Among 8 crystals that contain gallium, I look for one whose minimum direct gap is 0.53 eV within 0.04 eV. Each candidate gets its own PBE calculation in VASP 6.6.1.

I list below the known volume per atom of the candidates, as obtained in earlier calculations.

```
candidate   structure  volume per atom (Å³)
AlGa3Sb2P2       Pmm2                  25.2
Sc2GaN3          C2/m                  11.0
AlGa3In2N6       P3m1                  13.0
Al2GaIn3N6         Cm                  13.4
GaInBN3            Cm                  10.8
Ga10SbAsP8         Pm                  22.0
YAl2Ga2N5          Cm                  10.5
GaInN2         Pna2_1                  13.8
```

Earlier results for crystals that contain gallium show that those with a larger volume per atom mostly have a smaller value of minimum direct gap. I use this to choose the next candidate.

For Ga10SbAsP8, the first candidate, the minimum direct gap comes out as 0.26 eV. That is too low, so I take a crystal with a smaller volume per atom next: GaInN2, whose volume per atom is 13.8 Å³. It gives 0.51 eV. This is the crystal I was looking for, so the search ends here.